This example shows how to search 10 crystals that contain germanium for a formation energy of -1.59 eV/atom, to within 0.09 eV/atom, by calculating the formation energy of one candidate at a time with PBEsol in Quantum ESPRESSO. From earlier calculations we already know the mean nearest-neighbour distance of each candidate:

| candidate | structure | mean nearest-neighbour distance (Å) |
|---|---|---|
| PdIr2RuGe4 | Pm | 2.4719 |
| ZrGeN2 | R-3m | 2.2763 |
| TiGe2SnO6 | P4/mmm | 2.0853 |
| Hf3Ge3N8 | R3 | 1.8944 |
| Hf2SiGe | Pmmm | 2.7083 |
| ZnGeN2 | Ima2 | 1.8562 |
| HfSi2GeO8 | P-1 | 1.8096 |
| Mg2SiGeN4 | Pc | 1.8438 |
| Y2GeS4 | I-4m2 | 2.6887 |
| Si3GeO8 | P321 | 1.6403 |

Among crystals that contain germanium, a larger mean nearest-neighbour distance has mostly gone with a higher formation energy in earlier results, and this helps us decide what to try next. Our first calculation is for Si3GeO8, and it gives -2.56 eV/atom. We are below the target, so we go to TiGe2SnO6, whose mean nearest-neighbour distance is larger at 2.0853 Å. This gives -1.56 eV/atom. This is within the tolerance, so this crystal is the one we were looking for.